Choice of a crystal with a prescribed density from crystals of three elements

The question here is which of 10 crystals of three elements has a density of 6.787 g/cm³, within 0.100 g/cm³. I calculated the density for one candidate at a time with PBE in SIESTA. For all candidates the mean atomic mass is known beforehand, as shown here.

```
candidate  structure  mean atomic mass (u)
ZrTiO4          Pmma                 33.85
In3Sb2N         Immm                100.33
LaAg3Si2      P6/mmm                 86.45
GaInAs2        P-4m2                 83.60
YTlS2           R-3m                 89.35
Ca2PbO4         Pbam                 50.19
Zn5SeS4         Imm2                 53.41
CaTiCl5         C2/c                 37.88
MgZnSe2        P-4m2                 61.91
Mg2CdO3       I4/mmm                 34.84
```

For crystals of three elements, earlier results indicate that the density is mostly higher where the mean atomic mass is higher. I chose the candidates accordingly. A first calculation for MgZnSe2 gave 3.968 g/cm³. As the result was below the target, the next candidate needed a higher mean atomic mass. In3Sb2N, with 100.33 u, gave 6.743 g/cm³. That places the crystal within the tolerance, and the search among the candidates ended there.